**A wanted elastic constant C44 within a set of crystals of space group R3m**

We have 9 crystals of space group R3m and want one with an elastic constant C44 of 39.0 GPa, give or take 1.0 GPa. The elastic constant C44 is calculated with PET-OMAD-S, using UPET 0.3.1, for one crystal at a time.

The following table gives the mean nearest-neighbour distance for each candidate, as obtained in earlier calculations.

| candidate | mean nearest-neighbour distance (Å) |
|---|---|
| BeCdSeS | 2.227 |
| Mg2SeS | 2.478 |
| AlInAs2 | 2.501 |
| Ga2In2AsN3 | 2.062 |
| Li2CdGe2Sn | 2.640 |
| Zr2Hf2N3 | 2.245 |
| Si3Sn | 2.427 |
| MgCd3SeS3 | 2.494 |
| Ge5Sn2Pb3 | 2.685 |

Among crystals of space group R3m, a larger mean nearest-neighbour distance has mostly gone with a lower elastic constant C44 in earlier results. This tells us where to look first.

The first candidate is Mg2SeS, and its elastic constant C44 comes out as 12.5 GPa.

Too low. We therefore choose BeCdSeS, with a smaller mean nearest-neighbour distance of 2.227 Å, and obtain 22.9 GPa.

To bring the result up, we pick a crystal with a smaller mean nearest-neighbour distance, namely Ga2In2AsN3 at 2.062 Å. The calculation gives 38.5 GPa.

This crystal is the one we were looking for, since its result lies within the tolerance of the target.